Searching crystals that contain tin for a given effective electron mass

Among 11 crystals that contain tin I want to find one with an effective electron mass of 0.57 mₑ, within 0.02 mₑ. The effective electron mass is computed with r2SCAN in VASP for one candidate after another. The geometries used here come from an earlier relaxation with PBE, which is a different method. From earlier calculations I already know the band gap of each candidate:

```
candidate	structure	band gap (eV)
SnSiO4	P-6m2	3.3
TiSnPb2O6	Fm-3m	3.0
Ti2SnO6	C222	3.9
TiSnPb2O6	I4mm	2.6
Sn4TeSeS6	Cm	0.5
K2SnI3Br3	Fmm2	0.7
Ge3SnSe3S	R3m	0.5
Cs2SnPbI6	Pmn2_1	2.5
SiGeSnN4	Pm	1.9
Si3SnO8	C2	4.0
SnSiO4	Cc	3.4
```

Among crystals that contain tin, a larger band gap has mostly gone with a larger effective electron mass in earlier results, so I let that steer the search.

I start with TiSnPb2O6 (Fm-3m), whose effective electron mass comes out at 0.31 mₑ.

The value falls short, so I look for a larger band gap and pick Ti2SnO6, at 3.9 eV. Its result is 1.59 mₑ.

A straight line through the last two results puts the target at a band gap of about 3.2 eV. Of the crystals left, SnSiO4 (P-6m2) comes nearest, at 3.3 eV, and it gives 0.56 mₑ.

That is within the tolerance, so this is the crystal I was looking for.